### Target phonon-limited electron mobility at 300 K for ZnS (wurtzite), varying the biaxial strain in the (0001) plane

Goal: find the biaxial strain in the (0001) plane at which the phonon-limited electron mobility at 300 K of ZnS (wurtzite) reaches 431.5 cm²/(V s), within 2.0 cm²/(V s). Calculations with PBEsol in Quantum ESPRESSO 7.5 answer this. Mobilities combine HSE06 bands (VASP) with GGA electron–phonon couplings (Quantum ESPRESSO). We can run at 0, +0.75, +1.5 and +2.25 %, nothing in between.

A first calculation at 0 % yields 457.2 cm²/(V s). The first run used an extreme setting and gave a value that is too high, so only settings on one side remain. Next is +0.75 %, which gives 445.9 cm²/(V s).

A straight line through the last two runs reaches the target at about +1.71 %. The nearest available setting is +1.5 %, which gives 431.0 cm²/(V s). Close enough to 431.5 cm²/(V s), and the search stops here.